To find which of 8 crystals that contain cadmium came to an effective hole mass of 0.730 mₑ, within 0.090 mₑ, candidates were calculated singly in GPAW 26.7.0 with PW91. The geometries used here came from an earlier relaxation with LDA.

The following table lists the band gap of every candidate, as obtained in earlier calculations.

| candidate | structure | band gap (eV) |
|---|---|---|
| CaCdSi2O6 | C2/c | 3.82 |
| MgZn4CdO6 | R3 | 1.00 |
| ZnCdHgTe3 | Imm2 | 0.41 |
| Mg3Cd4HgTe8 | Pm | 0.97 |
| Ca2MgCdSi4O12 | C2 | 4.45 |
| Mg3Cd4HgS8 | Pm | 1.40 |
| Zn4CdSnO6 | R3 | 1.61 |
| Zn2Cd2Te3Se | R3m | 0.37 |

Among crystals that contain cadmium, a larger band gap had mostly gone with a larger effective hole mass in earlier results. The choice was guided by this.

1. The calculation for Mg3Cd4HgTe8, the starting candidate, gave 0.236 mₑ.
2. Too low. The search moved to a larger band gap and chose Zn4CdSnO6, at 1.61 eV, which gave 0.670 mₑ.

This was the crystal sought, and the search ended after two runs.